The aim is to find, among 10 crystals of space group Pmn2_1, one with a mean nearest-neighbour distance of 2.11 Å within 0.02 Å. Candidates are calculated one by one using PBEsol in VASP. The candidates, with their known values of mean atomic mass, are as follows.

| candidate | mean atomic mass (u) |
|---|---|
| Ga2PN | 46.1 |
| InBN2 | 38.4 |
| SnSiO4 | 35.1 |
| InCd2AgS4 | 72.0 |
| CoNiB2 | 34.8 |
| AlCd2AgS4 | 61.0 |
| InBAsP | 57.9 |
| IrRuGe2 | 109.6 |
| GaCd2AgS4 | 66.3 |
| TaNbO5 | 50.6 |

Among crystals of space group Pmn2_1, a higher mean atomic mass has mostly gone with a larger mean nearest-neighbour distance in earlier results. The search uses this to decide which candidate to try. First, Ga2PN is calculated, giving 2.05 Å. As the value falls short of the target, a crystal with a higher mean atomic mass is chosen next. This is TaNbO5, at 50.6 u, and the result is 1.88 Å. The result for TaNbO5 moved away from the target, contrary to the rule of thumb, so the mean atomic mass does not determine the outcome on its own. The search continues. As the value falls short of the target, a crystal with a higher mean atomic mass is chosen next. This is GaCd2AgS4, at 66.3 u, and the result is 2.37 Å. A straight line through the last two results puts the target at a mean atomic mass of about 58.0 u. Of the remaining candidates, InBAsP comes closest (57.9 u), and it gives 2.12 Å. The value is close enough to 2.11 Å, so this is the crystal required.